Pressure and the minimum direct gap of GaCuO2 (R-3m)

This search looked for the pressure that brought the minimum direct gap of GaCuO2 (R-3m) to 2.301 eV, within 0.010 eV, using MVS calculations in VASP 6.6.1. Before these calculations, all structures were relaxed with r2SCAN. Runs were possible only at 0, 2.5, 5, 7.5 and 10 GPa.

The search began at 10 GPa, which gave 2.471 eV. Because the first run had already used an extreme setting and its value was too high, the search could only move in one direction. The next run used 5 GPa, which gave 2.357 eV. The straight line through the two latest points met the target at about 2.5 GPa. At 2.5 GPa, the nearest available setting, the result was 2.294 eV. Since this lay within the tolerance, the search was complete.

The following table records every run described above, in order of execution.

| pressure (GPa) | minimum direct gap (eV) |
|---|---|
| 10 | 2.471 |
| 5 | 2.357 |
| 2.5 | 2.294 |